In this exercise, the strain along [0001] under uniaxial stress is varied until the volume per atom of Ba2SrWO6 (R-3) equals 15.59 Å³ within 0.01 Å³. The values are calculated with PBEsol using Quantum ESPRESSO 7.5. Runs may be carried out at -0.5, 0, +0.5 and +1 %, and at no other settings.

The first run, at 0 %, gives 15.62 Å³. Because stretching a crystal usually gives it more volume, a result that is too high tells us on which side of the current setting to look. The next run uses −0.5 % and yields 15.59 Å³. This lies within the tolerance of the target, and the search ends here after two runs.